**Selecting among crystals that contain nitrogen by band gap**

Among 12 crystals that contain nitrogen, we searched for one with a band gap of 2.0 eV, within 0.1 eV, calculating the band gap with r2SCAN in Quantum ESPRESSO for one candidate at a time. The crystal structures had been relaxed with PBE+D3(BJ) before these calculations. The mean atomic mass, already known for every candidate, is listed in the following table.

```
candidate,mean atomic mass (u)
HfTi3N4Cl4 (Cmm2),43.33
AlB3PN3 (Pmm2),16.55
AlB3N4 (C2/m),14.43
NbBrN (P3m1),62.27
LiH2N (P4_2/ncm),5.74
AlB5P3N3 (Cm),18.00
ZrTiN2Cl2 (Pmm2),39.67
Zr2BrN2Cl (Pmm2),54.30
ZrIN (Pmmn),77.38
AlB5N6 (P-6m2),13.76
AlBN2 (P3m1),16.45
AlBPN (P-6m2),20.69
```

Among crystals that contain nitrogen, a higher mean atomic mass had mostly gone with a smaller band gap in earlier results, and this was used to select the next candidate. The calculation for AlB3N4, the first candidate, yielded 2.6 eV. To lower the result, we selected AlBPN, whose mean atomic mass of 20.69 u was higher, and obtained 0.8 eV. Drawing a straight line through the last two results gave an estimated mean atomic mass of about 16.52 u. The closest remaining candidate was AlB3PN3, with 16.55 u, which gave 1.7 eV. This result was too low, so a crystal with a lower mean atomic mass was taken next: AlBN2, with 16.45 u, gave 2.2 eV. The search terminated after four runs without identifying the wanted crystal. Its mean atomic mass was constrained by the results and the guiding rule to lie between 16.45 u and 16.55 u, yet the untried candidates all lay outside this range. The result closest to it was 2.2 eV, obtained for AlBN2.